Among 11 crystals that contain tin, we searched for one with a maximum zone-centre phonon frequency without LO shift of 875.44 cm⁻¹, within 30.00 cm⁻¹, calculating one candidate at a time with VASP 6.6.1 at the r2SCAN level. For each candidate, the table below gives the bulk modulus obtained in earlier calculations.

| candidate | structure | bulk modulus (GPa) |
|---|---|---|
| SiSn | wurtzite | 64 |
| Si2GeSnO8 | Cmmm | 270 |
| YSn3 | Cu3Au type | 64 |
| Si2SnPbO8 | Cmmm | 239 |
| Sn5C3 | P-43m | 90 |
| GeSn3O8 | Cmmm | 226 |
| SiSnC2 | P6_3mc | 174 |
| KSnPBr2 | P-6m2 | 31 |
| SnO2 | Pbcn | 200 |
| TiCo2Sn | Heusler | 172 |
| Ti3Sn | Cu3Au type | 123 |

In earlier results for crystals that contain tin, crystals with a higher bulk modulus mostly had a higher maximum zone-centre phonon frequency without LO shift as well, which guides the selection here.

Calculated first, Ti3Sn has a maximum zone-centre phonon frequency without LO shift of 249.18 cm⁻¹. Since the result falls short of the target, we moved to a higher bulk modulus and calculated Si2SnPbO8 (239 GPa), obtaining 825.38 cm⁻¹. A linear estimate from the last two results places the target near a bulk modulus of 249 GPa. The closest remaining candidate is Si2GeSnO8, with 270 GPa. It gives 893.16 cm⁻¹. With this result, the search has found the crystal it was looking for, after three runs.